For Sb2Te3 (R-3m), we search for the pressure that brings the minimum optical phonon frequency to 63.35 cm⁻¹, within 0.60 cm⁻¹. Each run uses PBE+D3 in CP2K. Only the settings 0, 1, 2 and 4 GPa are available for a run, and the search stays within them.

Starting at 0 GPa, we find 50.78 cm⁻¹. The search starts at the end of the available range, but the value there is too low. As a result, every remaining candidate lies on one side, and 2 GPa comes next. It yields 57.62 cm⁻¹. A linear estimate gives about 3.7 GPa. Since 4 GPa is the nearest available setting, we run it and get 63.48 cm⁻¹. This lies within the tolerance, so the search stops after three runs.